The question is at which share of In replaced by Al the maximum zone-centre vibration frequency of In (I4/mmm) reaches 188.9 cm⁻¹, to within 10.0 cm⁻¹. We answer it by calculation with PBEsol in VASP. It is worth stating the constraint explicitly: the only settings available for runs are 0, 25, 50, 75 and 100 %.

The first run, at 25 %, gives 153.1 cm⁻¹. We are too low, but one run does not show which direction raises the value. A second run at 0 % gives 113.0 cm⁻¹. From a linear estimate based on the last two runs, the target should lie near 47 %. The run at 50 %, as close as the settings allow, gives 191.6 cm⁻¹. The result is close enough to the target of 188.9 cm⁻¹, and no further runs are needed.